Setting the volume per atom of Al3GaS4 (I-42m) by way of the pressure

At which pressure does the volume per atom of Al3GaS4 (I-42m) reach 16.78 Å³, within 0.10 Å³? Calculations with PBEsol in the unnamed plane-wave code should answer this. The choice is limited to 0, 2.5, 5 and 7.5 GPa. Settings in between can't be run.

Run one is at 0 GPa and yields 19.64 Å³.

The value so far is too high. Since pressure lowers the volume per atom, the next setting to try is 5 GPa. It gives 17.49 Å³.

A linear estimate from the last two points puts the target near 6.7 GPa. We run the closest available setting, 7.5 GPa, and get 16.75 Å³.

Close enough to the target of 16.78 Å³. The search ends after three runs.